### Shear strain between [001] and [100] required for a given mean nearest-neighbour distance of Hf2CN (Pm)

This search looks for the shear strain between [001] and [100] that gives Hf2CN (Pm) a mean nearest-neighbour distance of 2.260 Å, allowing 0.001 Å. All runs are done in the chgnet package with CHGNet 0.3.0. Only the settings 0, +1.2, +2.4 and +3.6 % are accessible to the calculations.

Run 1 is made at 0 %. Result: 2.273 Å. Because the starting setting lies at the edge of the range and its result is too high, the remaining settings all lie on one side. Of these, +2.4 % is run next and yields 2.266 Å. Fitting a straight line to the last two results puts the target near +4.5 %. The run is made at +3.6 %, the nearest available setting, and gives 2.260 Å. This meets the target of 2.260 Å within the tolerance, and the search is complete after three runs.

All runs are collected in the following table in chronological order.

```
strain (%),mean nearest-neighbour distance (Å)
0,2.273
2.4,2.266
3.6,2.260
```